### Locating the share of Hg replaced by Cd at which HgS (zinc blende) attains a given volume per atom

This section reports on a search for the share of Hg replaced by Cd at which HgS (zinc blende) attains a volume per atom of 25.131 Å³, with a tolerance of 0.010 Å³. All runs use Stillinger-Weber in LAMMPS. Runs are possible at 0, 25, 50, 75 and 100 % and at no other settings.

The initial run was made at 75 % and produced 24.909 Å³. To determine the direction of change, given that the value is too low, a second run was made at 100 %. It produced 24.833 Å³. A linear estimate from the last two results places the target at about 2 %. The run was made at 0 %, the closest setting available, and yielded 25.129 Å³. The tolerance is met, and the search is accordingly closed.